A screen of crystals that contain aluminium by effective hole mass

Among 10 crystals that contain aluminium, we look for one with an effective hole mass of 1.8 mₑ, within 0.1 mₑ, calculating each candidate separately with vdW-DF-cx in SIESTA. Before these calculations, all structures were relaxed with PBEsol.

Earlier calculations give the band gap for every candidate, as shown in the table.

```
candidate     structure  band gap (eV)
Al4GeO8            C2/m           3.75
Al2Se3               Cc           1.98
Y4AlGaIn4N10       P2/m           1.35
AlIn4P5             R3m           1.07
AlIn4As3P2        I-4m2           0.50
Al4GaIn7N12        P3m1           0.60
Al3GaS6             R-3           1.26
HfAl2SnO6            R3           2.75
Al2AsP              R3m           1.35
GaAlSb2           I-42d           0.78
```

Among crystals that contain aluminium, a larger band gap mostly goes with a larger effective hole mass, according to earlier results. The search uses this to choose the next candidate. The first candidate is Al2AsP, and its effective hole mass comes out as 0.3 mₑ. This is too low, so a crystal with a larger band gap is tried next: HfAl2SnO6, whose band gap is 2.75 eV. It gives 1.3 mₑ. Next comes Al4GeO8, whose band gap of 3.75 eV is closest to the linear estimate of 3.45 eV. Its result is 4.8 mₑ. The search ends here without a match. From the results so far and the rule that guided the search, the wanted crystal should have a band gap between 2.75 eV and 3.75 eV, but none of the untried candidates falls in that range. The closest result came from HfAl2SnO6, at 1.3 mₑ.